Screening transverse speeds of sound of crystals of space group P-43m that contain selenium

The aim is a transverse speed of sound of 1.282 km/s, within 0.030 km/s, among 8 crystals of space group P-43m that contain selenium. Each candidate gets its own PET-OMat-S+D3(BJ) calculation in UPET 0.3.1.

Known mean nearest-neighbour distances of the candidates, taken from earlier calculations:

```
candidate  mean nearest-neighbour distance (Å)
Hg4TeSe3                                  2.71
Mg3PbSe4                                  2.63
Zn4Te3Se                                  2.54
Zn4TeSe3                                  2.49
Cd4Te3Se                                  2.73
Mg3HgSe4                                  2.58
Mg4Te3Se                                  2.66
Hg4Te3Se                                  2.76
```

For crystals of space group P-43m that contain selenium, past results show a larger mean nearest-neighbour distance usually together with a lower transverse speed of sound. Candidates are picked accordingly.

The search starts with Mg4Te3Se, whose transverse speed of sound comes out at 1.712 km/s. Above target, so the next pick is Hg4Te3Se, whose mean nearest-neighbour distance, 2.76 Å, is larger. Result: 1.268 km/s. That matches the target within tolerance, and the search ends with this crystal.